This search looks for the share of S replaced by Te that brings the volume per atom of Zn4CdSe2S3 (R3m) to 26.9 Å³, to within 0.2 Å³, using Stillinger-Weber calculations in LAMMPS 22 Jul 2025. Calculations can be performed at 0, 16.7, 50, 83.3 and 100 % only.

The initial run is made at 0 % and gives 22.0 Å³.

With the first run at an end of the range and its value too low, only one direction is left to explore. The workflow continues with 50 %: 24.5 Å³.

A straight line through the last two runs reaches the target at about 98 %. The nearest available setting is 100 %, which gives 26.9 Å³.

This is within the tolerance of the target, and the search ends after three runs.